Goal: find, among 9 crystals with the wurtzite structure, a crystal whose band gap is 5.1 eV give or take 0.2 eV. Method: HSE06@PBE, code: GPAW, one crystal per run. The crystal structures were relaxed beforehand with r2SCAN, not with the method used for these values.

The candidates and their known mean atomic mass are listed in the table below.

```
candidate  mean atomic mass (u)
AlAs                       51.0
InP                        72.9
AlN                        20.5
SiSn                       73.4
MgO                        20.2
MgTe                       76.0
BP                         20.9
MgSe                       51.6
MgS                        28.2
```

A useful guide for crystals with the wurtzite structure: in earlier results, a higher mean atomic mass mostly came with a smaller band gap. We choose candidates with this in mind. The first candidate is SiSn. Its band gap comes out as 0.7 eV. The result is below the target. We move to a lower mean atomic mass and pick MgO (20.2 u), which gives 5.1 eV. That is close enough to 5.1 eV, and this crystal is the one we were after.